mBJ calculations in VASP are run one candidate at a time to find which of 9 crystals of space group I-4 has a minimum direct gap of 1.820 eV, within 0.300 eV. PBEsol was used beforehand to relax the crystal structures.

Known values of mean atomic mass for all candidates are as follows.

```
candidate,mean atomic mass (u)
ZrHfTiGeO8,43
Mg2SiSnAs4,62
LiZnPSe4,60
ZnCu2SiSe4,67
BAsO4,25
ZrHfGeSnO8,49
BNO4,15
BPO4,18
AlGa4P5,46
```

Among crystals of space group I-4, a higher mean atomic mass has mostly gone with a smaller minimum direct gap in earlier results. The search uses this as a guide.

For the first candidate, ZnCu2SiSe4, the result is 1.466 eV.

Since the result is too low, Mg2SiSnAs4 is chosen for its lower mean atomic mass (62 u). It gives 1.818 eV.

Here the result falls within the tolerance, identifying this crystal as the one looked for.